The question is at which biaxial strain in the (001) plane the in-plane stress of IrGe (Pnma) reaches 2.60 GPa, within 0.30 GPa. We answer it with optB88-vdW calculations in SIESTA. The settings we can actually compute are -1, -0.5, +0.5 and +1 %, and no others.

Starting from -0.5 %, we obtain -1.42 GPa. The value so far is too low. Since more stretching needs more tensile stress, the next setting to try is +0.5 %, and it gives 1.38 GPa. Fit a straight line to the last two results and the target lands at roughly +0.94 %. At +1 %, the nearest setting, we get 2.55 GPa. That is inside the tolerance. No further runs are needed.